The task is to find, among 13 crystals of space group I-42m, one whose minimum direct gap is 4.11 eV, within 0.10 eV. I calculate candidates one by one with PBEsol in the unnamed code. The table below lists the formation energy of each candidate from earlier calculations.

| candidate | formation energy (eV/atom) |
|---|---|
| Rb3NbO8 | -1.4578 |
| BaZr2PbO6 | -2.9478 |
| LaAl2BiO6 | -2.7717 |
| Mg2AlAuTe4 | -0.5168 |
| Cs3NbO8 | -1.4767 |
| K3NbO8 | -1.4634 |
| KLaHf2O6 | -3.2931 |
| Na3NbO8 | -1.3828 |
| BaZr2SnO6 | -2.9049 |
| SrHf2PbO6 | -2.9913 |
| ZnGa2SnN4 | -0.3030 |
| Al2CuAgTe4 | -0.2755 |
| LiGa2CuTe4 | -0.3872 |

The choice follows a trend from earlier results for crystals of space group I-42m: a higher formation energy mostly comes with a smaller minimum direct gap.

The first candidate is K3NbO8, with a minimum direct gap of 2.93 eV. Since the result lies below the target, I pick BaZr2SnO6, whose formation energy is lower at -2.9049 eV/atom. It gives 2.64 eV. The value for BaZr2SnO6 moves away from the target, which shows that the formation energy is not the whole story. Since the result lies below the target, I pick KLaHf2O6, whose formation energy is lower at -3.2931 eV/atom. It gives 4.11 eV. That is within the tolerance, so this is the crystal the search was for.